### Search among crystals of space group Fd-3m for a specified value of the density of states near the Fermi level

The task is to identify which of 12 crystals of space group Fd-3m has a density of states near the Fermi level of 1.40 states/eV per atom within 0.05 states/eV per atom. Candidates are calculated one after another with r2SCAN, using the unnamed code. Known values of the mean atomic mass are collected for every candidate in the table below.

```
candidate  mean atomic mass (u)
LiZn                       36.2
TiW                       115.9
NaIn                       68.9
Nb                         92.9
Ir                        192.2
Pd                        106.4
Ni                         58.7
Co                         58.9
AlIn                       70.9
Rh                        102.9
LiCd                       59.7
InCd                      113.6
```

Among crystals of space group Fd-3m, earlier results indicate that the density of states near the Fermi level is mostly higher where the mean atomic mass is higher. This trend was used in selecting candidates.

1. For Pd, the first candidate, the density of states near the Fermi level is calculated to be 1.30 states/eV per atom.
2. This result is too low, so a crystal with a higher mean atomic mass is taken next: InCd, with a mean atomic mass of 113.6 u. It gives 0.39 states/eV per atom.
3. The result for InCd departs from the target despite the rule of thumb. Since the mean atomic mass is evidently not all that matters, the search is continued with the remaining candidates. A crystal with a higher mean atomic mass is required because the result lies below the target. Ir, with a mean atomic mass of 192.2 u, is calculated next and gives 1.62 states/eV per atom.
4. As the value exceeds the target, a candidate with a lower mean atomic mass is chosen, namely TiW (115.9 u), which yields 1.39 states/eV per atom.

This crystal is thus the one sought, and no further candidates were calculated. In total, four runs were made.